Calculations with PBEsol in Quantum ESPRESSO 7.5 were used to find the biaxial strain in the (001) plane that brings the elastic constant C12 of SiO2 (I-42d) to -45.2 GPa within 0.7 GPa. Calculations are available only at -3, -1.5, 0, +1.5 and +3 %.

The first run, at 0 %, gives -39.1 GPa.

Since the result exceeds the target and one run does not indicate the direction, a second calculation was made at -1.5 %. It yields -35.4 GPa.

A linear estimate based on the last two runs gives about +2.5 %. Of the available settings, +3 % is closest. It yields -45.3 GPa.

The result agrees with the target of -45.2 GPa within the tolerance, so no further runs were made.